Target: a density of 4.445 g/cm³ for BaSr2P2O8 (R-3m), within 0.010 g/cm³. I vary the biaxial strain in the (0001) plane and calculate with PBE, using VASP 6.6.1. The available settings are 0, +1.5, +3 and +4.5 %, and nothing in between.

I start at 0 %. It gives 4.628 g/cm³. Current result: too high. Because stretching a crystal usually lowers its density, the next setting is +1.5 %. It gives 4.533 g/cm³. A straight line through the last two runs reaches the target at about +2.9 %. The nearest setting available is +3 %, which gives 4.439 g/cm³. This result is within the tolerance, so no further runs are needed.

I collect all runs in the table below, earliest first.

| strain (%) | density (g/cm³) |
|---|---|
| 0 | 4.628 |
| 1.5 | 4.533 |
| 3 | 4.439 |